## Finding a crystal with a chosen minimum direct gap among crystals of space group P-3m1

Target: minimum direct gap of 2.32 eV ± 0.10 eV among 13 crystals of space group P-3m1. Candidates are calculated one by one with HSE06@PBE in GPAW 26.7.0. The crystal structures had been relaxed with rev-vdW-DF2 before these calculations. The mean atomic mass is already known for every candidate:

```
candidate	mean atomic mass (u)
CdGe2Cl6	52.3
CdBi4Te7	153.5
Lu2Ge2O5	63.9
SiSnC2	42.7
Ga2Cd2O5	49.4
ZrHfSe4	97.6
Lu2Ge2Te5	125.9
GeSiC2	31.2
CdH2O2	29.3
HfSnS4	70.9
CdGe2I6	113.2
Ge3I4Br2	98.4
GeBi2Sb2Te7	135.6
```

Earlier results for crystals of space group P-3m1 show that those with a higher mean atomic mass mostly have a smaller minimum direct gap. This guides the choice of the next candidate.

Starting with SiSnC2: 1.71 eV. Below target. Next is CdH2O2, with a lower mean atomic mass of 29.3 u: 3.63 eV. Drawing a straight line through the last two results gives about 38.4 u for the mean atomic mass. Of those left, GeSiC2 (31.2 u) is nearest: 2.35 eV. That is within the tolerance around the target of 2.32 eV, so this crystal is the answer. The search took three runs.